Among 10 crystals that contain chlorine, the workflow searches for one with a minimum direct gap of 5.874 eV within 0.200 eV. The minimum direct gap is obtained from PBE0 calculations in Quantum ESPRESSO, one candidate at a time. The crystal structures used here were relaxed beforehand with r2SCAN+D3(BJ).

The search is guided by the mean atomic mass, which is known for each candidate and listed here.

```
candidate,structure,mean atomic mass (u)
TiCl2F2,Cmmm,31
Rb2CdCl2F2,P4/mmm,56
Na2CdCl2F2,P4/mmm,38
LiCl,rock salt,21
Cs2CdCl2F2,P4/mmm,70
PCl2,P-1,34
LiCl,I4/mmm,21
K2CdCl2F2,P4/mmm,43
LiCl,CsCl type,21
LiCl,zinc blende,21
```

Among crystals that contain chlorine, a higher mean atomic mass has mostly gone with a smaller minimum direct gap in earlier results. This trend guides the choice of candidates.

The first candidate is LiCl (rock salt), with a calculated minimum direct gap of 8.737 eV. The last result exceeds the target, so K2CdCl2F2 is calculated next, with a higher mean atomic mass of 43 u. It gives 6.236 eV. The result is above the target. The search therefore moves to a crystal with a higher mean atomic mass, Rb2CdCl2F2 (56 u), which gives 6.107 eV. To bring the value down, the next candidate should have a higher mean atomic mass. The choice is Cs2CdCl2F2, at 70 u, which gives 5.970 eV. This crystal is the one that was looked for, so the search ends here.